For BeNi (CsCl type), which share of Be replaced by Al brings the volume per atom to 8.9 Å³? We accept a result within 0.2 Å³. Calculations are done with PBE, using VASP. Only 0, 33.3, 66.7 and 100 % can be used as settings.

At 100 %, the first run gives 12.1 Å³. The first run used the setting at one end of the range, and its value came out too high. Only settings on one side remain, so 66.7 % is next. It gives 11.2 Å³. The last step went the right way, but not far enough. So we go further, to 33.3 %. This gives 10.1 Å³. The direction is right, so we keep going. At 0 %, the result is 8.9 Å³. The result lies within the tolerance, so the search is over.

Below are all the runs from above. They appear in the order in which they were made.

```
share replaced (%),volume per atom (Å³)
100,12.1
66.7,11.2
33.3,10.1
0,8.9
```